This section finds, by LDA calculations in SIESTA, the share of Se replaced by Te at which the density of states near the Fermi level of HfSeS (P-3m1) comes within 0.006 states/eV per atom of 0.231 states/eV per atom. Lattice parameters and atomic positions come from an earlier relaxation with PBE+D3(BJ). Calculations are available only at 33.3, 66.7, 83.3 and 100 %.

Run 1: 33.3 %, result 0.164 states/eV per atom. The value from the first run, taken at the outermost setting, was too low. This left one side of the range open, and 66.7 % was tried next, with the result 0.229 states/eV per atom. This satisfies the tolerance for the target value 0.231 states/eV per atom, and the search ends after two runs.